## Finding the pressure that gives MgAg2 (Cmcm) a target lattice parameter c

The target is a lattice parameter c of 4.64 Å for MgAg2 (Cmcm), within 0.01 Å. We calculate with PBEsol in VASP to locate the pressure that gives it. Runs are available at 0, 4, 8 and 12 GPa and at no other setting.

Our first run uses 0 GPa and returns 4.77 Å.

It is known that pressure usually shortens the lattice parameters. As the present result is too high, the search continues with 8 GPa and finds 4.64 Å.

This falls inside the tolerance, and no further run is needed.